**Which share of Cu replaced by Mn brings Cu2AgPt (Pmm2) to the wanted lattice parameter b**

You wanted to know at which share of Cu replaced by Mn Cu2AgPt (Pmm2) has a lattice parameter b of 3.717 Å, to within 0.004 Å. I ran r2SCAN in VASP at several settings to find out. Keep in mind that the calculations can only be done at 0, 6.25, 12.5 and 25 %.

The first run, at 6.25 %, gave 3.735 Å. Since the value was too high and a single run gives no direction, I tried 12.5 % next and got 3.761 Å. Going by a straight line through the last two points, about 1.9 % should hit the target. The nearest setting, 0 %, gave 3.719 Å. Since that falls inside the tolerance, no further runs were needed. In total it took three runs.